**Tuning the density of HfMn2 (P6_3/mmc) by biaxial strain in the (11-20) plane**

At which biaxial strain in the (11-20) plane does HfMn2 (P6_3/mmc) have a density of 11.995 g/cm³, within 0.020 g/cm³? This is determined with LDA calculations in VASP 6.6.1. The available settings are limited to -2, -1, 0, +1 and +2 %. No other values can be run.

The first run, at +1 %, gives 12.092 g/cm³.

The current value is too high, and stretching a crystal usually lowers its density. The search therefore moves to +2 %. The result there is 12.009 g/cm³. This is close enough to 11.995 g/cm³. The search is complete.